Here we look for a pressure that brings the mean nearest-neighbour distance of TiWO4 (Cmmm) to 1.9563 Å. The tolerance is 0.0010 Å. The runs use PBEsol in the unnamed plane-wave code. Only a fixed set of settings can be run: 0, 2, 4, 6 and 8 GPa.

The first run, at 0 GPa, gives 1.9683 Å. With the value too high, we look to what we know: pressure usually brings the atoms closer together. This points to 4 GPa, which gives 1.9567 Å. Target met: 4 GPa gives 1.9567 Å. In total we made two runs.